# A search by band gap among crystals of three elements

The task is to find, among 10 crystals of three elements, one with a band gap of 3.749 eV, within 0.200 eV. Candidates are calculated one by one with HSE06 in VASP. A relaxation with PBE preceded these calculations.

For each candidate the mean atomic mass is available in advance:

```
candidate,structure,mean atomic mass (u)
Y3AlN4,R-3m,43.7
KTaSe3,cubic perovskite,91.4
AgNbO3,R-3,49.8
AlInO3,R3c,38.0
TaAgO3,Fd-3m,67.4
TiBrCl,P4/nmm,54.4
BaSrAl8,C2/m,44.1
Cd2TeS,P4/mmm,96.1
AgNbO3,Fd-3m,49.8
RuPbO3,cubic perovskite,71.3
```

In crystals of three elements, the band gap is mostly smaller where the mean atomic mass is higher. Earlier results show this, and we use it to choose. For RuPbO3, the first candidate, the calculation gives 0.000 eV. Too low. Next comes a crystal with a lower mean atomic mass, AlInO3 (38.0 u). Result: 3.869 eV. This is the crystal that was sought.